**Finding the strain along [1-100] under uniaxial stress at which Ga3As2P (P3m1) reaches a target volume per atom**

The question here is at which strain along [1-100] under uniaxial stress the volume per atom of Ga3As2P (P3m1) reaches 22.431 Å³, within 0.020 Å³. Calculations with MACE-MPA-0 in MACE are used to answer it. Within this work, runs are possible at -3, -2, -1 and 0 % and at no other settings.

At 0 %, the first run yields 22.758 Å³. It is known that stretching a crystal usually gives it more volume. With the present value too high, the next run therefore uses -2 %, which yields 22.547 Å³. Linear estimation from the last two runs gives about -3.1 %. Of the available settings, -3 % lies nearest, and it yields 22.443 Å³. With this value inside the tolerance, the search is complete after three runs.

The table below lists all runs described above, in the order in which they were carried out.

| strain (%) | volume per atom (Å³) |
|---|---|
| 0 | 22.758 |
| -2 | 22.547 |
| -3 | 22.443 |